This section asks what pressure brings the lattice parameter a of Li2Se (antifluorite) to 5.68 Å. A tolerance of 0.01 Å applies, and the calculations use PBEsol in Quantum ESPRESSO. Calculations are available only at 0, 1.5, 3 and 6 GPa.

At 0 GPa, the first calculation gives 5.94 Å. So far the value is too high. The relevant fact is that pressure usually shortens the lattice parameters. Accordingly, 3 GPa is tried next. Its result is 5.79 Å. The last two runs define a straight line that meets the target at roughly 5.2 GPa. The setting 6 GPa lies closest to this. It gives 5.68 Å. The target of 5.68 Å is thus met within the tolerance. The search ends after three runs.